A wanted minimum direct gap among crystals of three elements: work so far

The task is to find, among 15 crystals of three elements, a crystal whose minimum direct gap is 3.3 eV to within 0.2 eV. Each candidate is calculated separately using FLEUR with PBEsol. All structures were relaxed beforehand with r2SCAN, and I kept them fixed for the calculations reported here. For every candidate I already have the mean atomic mass, given in this table.

```
candidate	mean atomic mass (u)
Sn2SeO3 (R-3m)	60.7
MgZrN2 (R-3m)	35.9
TlAgTe (P4/nmm)	146.6
Al2Si2O7 (Fd-3m)	20.2
YAlO3 (cubic perovskite)	32.8
PbZrO3 (Amm2)	69.3
SrZrO3 (cubic perovskite)	45.4
KTaO3 (R-3)	53.6
KGeI3 (cubic perovskite)	98.5
LiScO2 (P6_3/mmc)	21.0
YAuO2 (R-3m)	79.5
Pb3SeS2 (P-3m1)	127.4
Na3AlF6 (Fm-3m)	21.0
YTlS2 (R-3m)	89.4
Li3SbS3 (R-3)	34.1
```

To choose the next candidate, I relied on earlier results for crystals of three elements: in these, a higher mean atomic mass mostly comes with a smaller minimum direct gap.

I started with Sn2SeO3. Its minimum direct gap comes out as 1.7 eV. The value is below the target. I therefore chose LiScO2, with its lower mean atomic mass of 21.0 u, and got 3.7 eV. Drawing a straight line through the two latest results suggests a mean atomic mass of roughly 28.9 u. The closest remaining crystal is YAlO3, at 32.8 u, which yields 3.4 eV. With this result, I have found the crystal I was looking for, after three runs.